For Cd2PbTe2Se (Imm2), the question is which pressure gives a lattice parameter b of 4.6440 Å, within 0.0070 Å. Calculations with PBEsol, run in VASP, are used to answer it. Calculations are available only at the following settings: 0, 2, 4 and 6 GPa.

Run one is made at 4 GPa. It gives 4.5942 Å. Because pressure usually shortens the lattice parameters, a result that is too low tells us which side to search on. The next run uses 0 GPa and gives 4.7094 Å. The last two results, joined by a straight line, reach the target at about 2.3 GPa. Taking the nearest available setting, 2 GPa, gives 4.6438 Å. This is within the tolerance, so the search ends here.

The complete set of runs described here is given in the table that follows, in chronological order.

| pressure (GPa) | b (Å) |
|---|---|
| 4 | 4.5942 |
| 0 | 4.7094 |
| 2 | 4.6438 |